Dependence of the density of states near the Fermi level of Zr (hcp) on thickness of a film with (10-10) faces

This section determines the thickness of a film with (10-10) faces required for Zr (hcp) to reach a density of states near the Fermi level of 1.73 states/eV per atom within 0.02 states/eV per atom. All runs were performed in VASP at the PBEsol level. No settings other than 5.5, 8.3, 11 and 13.8 Å are accessible in the calculations.

At 13.8 Å, the first calculation yielded 1.31 states/eV per atom. The first run was made at the extreme end of the available settings, and its result was too low. Only settings on one side therefore remain, and 11 Å was taken next. It gave 1.39 states/eV per atom.

This moved towards the target without reaching it. Continuing in the same direction, 8.3 Å gave 1.73 states/eV per atom. This is within the tolerance of the target, and the search was ended after three runs.